**Tuning the minimum direct gap of Sc2Al2In3N7 (R3m) by strain along [0001] under uniaxial stress**

The aim here is to find the strain along [0001] under uniaxial stress at which Sc2Al2In3N7 (R3m) has a minimum direct gap of 1.99 eV, to within 0.01 eV. The runs were done with PBEsol in VASP 6.6.1. Bear in mind that we can only look at 0, +0.5, +1 and +1.5 %, since those are the settings for which runs can be done here.

Starting from +1.5 %, the first result is 1.83 eV. The first run sat at one end of the available settings and its value came out too low. That leaves only the settings on one side, so the next run uses +1 %, which gives 1.89 eV. A straight line through the last two runs reaches the target at about +0.17 %. The nearest available setting is 0 %, which gives 1.99 eV. This is within the tolerance of the target, so the search stops here after three runs.

The table below lists every run described above, in the order in which they were made.

| strain (%) | minimum direct gap (eV) |
|---|---|
| 1.5 | 1.83 |
| 1 | 1.89 |
| 0 | 1.99 |